The question was at which pressure ZnGeSeC (I2_12_12_1) would have a lattice parameter b of 5.12 Å, to within 0.01 Å. Calculations with PET-OMat-S+D3(BJ) in UPET were used to answer it. For this question, the available settings were 0, 5, 10 and 20 GPa, and each run used one of these values.

At 20 GPa, the first calculation gave 4.95 Å.
At this point the value was too low. From physics, pressure usually shortens the lattice parameters. Following this, 5 GPa was run next and gave 5.05 Å.
A linear estimate based on the last two runs gave about −5.5 GPa. The run at the nearest available setting, 0 GPa, gave 5.12 Å.
As this was close enough to 5.12 Å, the search was finished.